For ZrTiSe4 (single layer), the share of Se replaced by Te is changed until the mean nearest-neighbour distance is 2.726 Å, within 0.010 Å. All runs are done with SevenNet-0 in SevenNet. Only the values 0, 25, 50, 75 and 100 % can be sampled in the calculations.

The first run, at 25 %, gives 2.636 Å.

Too low so far. To find the direction, a second run is made at 75 %, giving 2.721 Å.

The result is within the tolerance, so the search stops. In total we made two runs.